# Identifying a crystal with a prescribed effective electron mass among crystals of space group R-3m

To find a crystal among 11 crystals of space group R-3m whose effective electron mass equals 0.526 mₑ within 0.020 mₑ, we calculated the effective electron mass candidate by candidate using PBEsol in VASP. The following table gives, for each candidate, the band gap known from earlier calculations.

```
candidate  band gap (eV)
Ca3P2O8             5.55
RbLaO2              3.35
RbInSe2             1.04
KBiS2               1.40
GaP                 0.69
Sr3As2O8            3.95
Rb4HgP2             0.76
CaGeN2              0.78
BaPbCl6             0.39
Li4BrN              1.68
YIn4N5              0.52
```

Earlier results for crystals of space group R-3m show that those with a larger band gap mostly also have a larger effective electron mass, and this trend guided the choice among the candidates.

The search started with RbInSe2, whose effective electron mass comes out as 0.130 mₑ.

This is below the target, so we turned to a crystal with a larger band gap, namely Sr3As2O8 (3.95 eV), which gives 0.402 mₑ.

A straight line through the last two results puts the target at a band gap of about 5.28 eV. Of those left, Ca3P2O8 comes nearest (5.55 eV), and it gives 0.528 mₑ.

With agreement within the tolerance, this crystal is the one sought, found after three runs.